## Search over biaxial strain in the (0001) plane for the target mean nearest-neighbour distance of WMo2Te2Se2S2 (P3m1)

Objective: find the biaxial strain in the (0001) plane at which the mean nearest-neighbour distance of WMo2Te2Se2S2 (P3m1) reaches 2.5464 Å, within 0.0009 Å. Method: r2SCAN+D3(BJ) calculations in VASP. The accessible settings are limited to -3, -2, -1 and 0 %.

At 0 %, the first result is 2.5529 Å. Value so far: too high. Known behaviour: stretching a crystal usually moves its atoms apart. Next setting: -2 %, result 2.5403 Å. The last two runs, joined by a straight line, give an estimate of about -1.0 %. The next run is at -1 %, the nearest setting available, and gives 2.5464 Å. The result meets the target of 2.5464 Å within tolerance. The search ends after three runs.